The aim is to find, among 10 crystals of space group P3m1, one with a formation energy of -0.45 eV/atom to within 0.08 eV/atom. Each candidate was calculated in turn with MACE-MPA-0+D3(BJ) in MACE.

For all candidates the mean atomic mass is already available:

```json
[
  {"candidate": "Si3GeO8", "mean atomic mass (u)": 24},
  {"candidate": "Ga5InAs6", "mean atomic mass (u)": 76},
  {"candidate": "MgCdS2", "mean atomic mass (u)": 50},
  {"candidate": "Hf2Se3S", "mean atomic mass (u)": 104},
  {"candidate": "Ga6As5P", "mean atomic mass (u)": 69},
  {"candidate": "Al2GaIn3N6", "mean atomic mass (u)": 46},
  {"candidate": "ZrSnS4", "mean atomic mass (u)": 56},
  {"candidate": "Si3CO8", "mean atomic mass (u)": 19},
  {"candidate": "MgCdSeS", "mean atomic mass (u)": 62},
  {"candidate": "ZnHg2Te2S", "mean atomic mass (u)": 126}
]
```

The choice is guided by earlier results for crystals of space group P3m1: in these, a higher mean atomic mass usually comes with a higher formation energy.

The first candidate is ZrSnS4, with a formation energy of -1.09 eV/atom.

The result is below the target, so we moved to Ga5InAs6, whose mean atomic mass is higher at 76 u. It gives -0.28 eV/atom.

Linearly, the target should lie at a mean atomic mass of about 72 u. The nearest remaining crystal is Ga6As5P (69 u), which gives -0.33 eV/atom.

Above the target, hence a lower mean atomic mass: MgCdSeS, with 62 u, gives -0.99 eV/atom.

The search ends without a match. Judging by the results so far and the rule that guided the search, the crystal sought should have a mean atomic mass between 62 u and 69 u, but none of the untried candidates falls within that range. The closest result was that of Ga6As5P, at -0.33 eV/atom.